Which of 11 crystals that contain arsenic reaches a minimum direct gap of 3.284 eV, within 0.060 eV, is settled by calculation. With PBEsol in GPAW, the candidates are treated one at a time. We begin from the formation energy of the candidates, available from earlier calculations and listed below.

```
candidate          formation energy (eV/atom)
Tl3AsSe2S (Cm)                          -0.26
AlGaInAs3 (Cm)                          -0.31
AlIn3As2P2 (Pm)                         -0.28
AlAsS4 (I-4)                            -0.41
Al2InSb2As (Cm)                         -0.17
CsLu2AsC (P4mm)                         -0.34
Sc4AlGaAs6 (P3m1)                       -0.65
Al4AsP3 (Cm)                            -0.54
AlGa2As3 (Cm)                           -0.35
NaAsF4 (Cmmm)                           -2.22
AlGaIn2As4 (Cm)                         -0.28
```

Among crystals that contain arsenic, a higher formation energy has mostly gone together with a smaller minimum direct gap in earlier results, and the search makes use of this.

We begin with Al2InSb2As and obtain 0.581 eV. The value falls short, so we pick NaAsF4, whose formation energy is lower at -2.22 eV/atom. It yields 3.302 eV. Since the result is within the tolerance, the search has found its crystal.